The question: which of 12 crystals that contain gold has a Drude plasma energy of 4.5 eV, within 0.2 eV? The Drude plasma energy is calculated with r2SCAN in the unnamed plane-wave code, one candidate at a time. Previous calculations already give one property for each candidate. That property is the Fermi velocity. The table shows it.

| candidate | structure | mean Fermi velocity (×10⁵ m/s) |
|---|---|---|
| Cu2AuSn | P3m1 | 9.40 |
| AuPt3 | I4/mmm | 3.23 |
| Au3Pd | Pmm2 | 9.44 |
| Al2CuAu | P3m1 | 8.90 |
| AgAu3 | I4/mmm | 12.86 |
| ScAu2 | I4/mmm | 6.04 |
| AuRu | WC type | 3.33 |
| NiAuSn2 | P-3m1 | 7.76 |
| TaAu | P4/nmm | 3.01 |
| AgAu2Sn | P4/mmm | 10.42 |
| AuSn | P2_1/m | 10.56 |
| Au3Pt | P-6m2 | 9.67 |

Earlier results for crystals that contain gold show a trend. Those with a higher Fermi velocity mostly have a higher Drude plasma energy. We use this to guide the choice.

1. The first candidate is Cu2AuSn. Its Drude plasma energy comes out as 8.4 eV.
2. Too high. The next choice is AuPt3, whose Fermi velocity is lower, at 3.23 ×10⁵ m/s. Its result is 6.0 eV.
3. We are above the target. We pick a crystal with a lower Fermi velocity. That is TaAu, with 3.01 ×10⁵ m/s, and it gives 4.6 eV.

This is the crystal we wanted. No further candidates are needed.